**A target mean nearest-neighbour distance among crystals of two elements**

The goal is to find, among 10 crystals of two elements, a crystal with a mean nearest-neighbour distance of 2.491 Å. A deviation of 0.020 Å is accepted. The mean nearest-neighbour distance of each candidate is computed separately with PET-OMat-S in UPET.

The table below lists the mean atomic mass of each candidate, which is already known.

```
candidate,structure,mean atomic mass (u)
AlTc2,I4/mmm,73.7
NiO,rock salt,37.3
Ni3Pd,Pmmn,70.6
Sn5Bi,R-3m,133.8
CrW4,R-3m,157.5
FePd2,P-3m1,89.6
Si5Sn3,Pmm2,62.1
MnFe4,I4/mmm,55.7
BaZn2,Imma,89.4
Ag2Mo,Immm,103.9
```

Earlier results indicate a rule for crystals of two elements. Those with a higher mean atomic mass mostly show a larger mean nearest-neighbour distance. The search relies on this rule.

First, NiO is calculated. The result is 2.113 Å. The target is higher than this result. A candidate with a higher mean atomic mass is therefore chosen. BaZn2, at 89.4 u, gives 2.894 Å. From a linear estimate through the last two points, the target lies at a mean atomic mass of about 62.5 u. Si5Sn3, at 62.1 u, comes closest and returns 2.491 Å. This is the crystal that was looked for. No further candidates need to be checked.